Which biaxial strain in the (001) plane yields the wanted band gap in Si2N2O (Cmc2_1)

The goal is the biaxial strain in the (001) plane at which Si2N2O (Cmc2_1) has a band gap of 5.51 eV, to within 0.02 eV. Each run uses PBE in GPAW 26.7.0 with local orbitals. The geometries come from an earlier relaxation with LDA. Runs are possible only at -3, -2, -1 and 0 %.

We start at 0 % and get 5.37 eV.

The value from the first run is too low. That run used an extreme setting, so every remaining setting lies on one side. We try −1 % next and get 5.52 eV.

This meets the target, 5.51 eV, within the tolerance. The search took two runs.